We search 10 crystals of space group P-3m1 for one with a longitudinal speed of sound of 6.751 km/s, give or take 0.100 km/s, running SevenNet-0 in SevenNet for one candidate at a time.

Earlier calculations supply the mean nearest-neighbour distance of the candidates. They appear in the following table.

| candidate | mean nearest-neighbour distance (Å) |
|---|---|
| Be2AlNi3 | 2.277 |
| Nb8CN7 | 2.204 |
| Zr2HfCN2 | 2.286 |
| Mo4BP2C | 2.260 |
| Hf2TiCN2 | 2.230 |
| TaMoN2 | 2.212 |
| GaInCu2O4 | 1.923 |
| NiAgSn2 | 2.662 |
| Fe8CoNi3 | 2.390 |
| Ce2TeS2 | 2.905 |

Earlier results for crystals of space group P-3m1 show that those with a larger mean nearest-neighbour distance mostly have a lower longitudinal speed of sound. This guides the choice of candidates.

We start with Hf2TiCN2 and get 6.626 km/s.

Since the value is too low, we try Nb8CN7, which has a smaller mean nearest-neighbour distance (2.204 Å). Result: 7.366 km/s.

Since the value is too high, we try TaMoN2, which has a larger mean nearest-neighbour distance (2.212 Å). Result: 6.738 km/s.

The result meets the target of 6.751 km/s, so this crystal is the answer.